The search described here concerns the pressure at which the mean nearest-neighbour distance of Sc5In2N7 (I4/mmm) attains 2.2311 Å, allowing a deviation of 0.0010 Å. It relies on calculations with PBEsol, run in VASP 6.6.1. For this purpose, computations are limited to the values 0, 3, 6 and 9 GPa.

The search begins at 6 GPa, where the result is 2.2124 Å. It is known that pressure usually brings the atoms closer together. As the value at this stage is too low, the search proceeds to 3 GPa, which gives 2.2217 Å.

A straight line through the last two runs reaches the target at about 0.0 GPa. The nearest available setting is 0 GPa, which gives 2.2315 Å. This agrees with the target within the tolerance, so no further calculation is required.

The runs described above are listed in the following table in the order in which they were carried out.

| pressure (GPa) | mean nearest-neighbour distance (Å) |
|---|---|
| 6 | 2.2124 |
| 3 | 2.2217 |
| 0 | 2.2315 |